We ask at which shear strain between [1-100] and [11-20] the minimum direct gap of Fe2SnPbO6 (R3) reaches 0.49 eV, within 0.01 eV, and answer this with PBE calculations in GPAW. Calculations are available only at the following settings: 0, +2.25, +4.5 and +6.75 %.

The first run, at 0 %, gives 0.57 eV.

Starting from an end setting, the search obtained a value above the target, so only settings on the opposite side remain under consideration. Of these, +4.5 % is taken next and gives 0.49 eV.

That result is close enough to the target, so no further runs are needed. In total the search took two runs.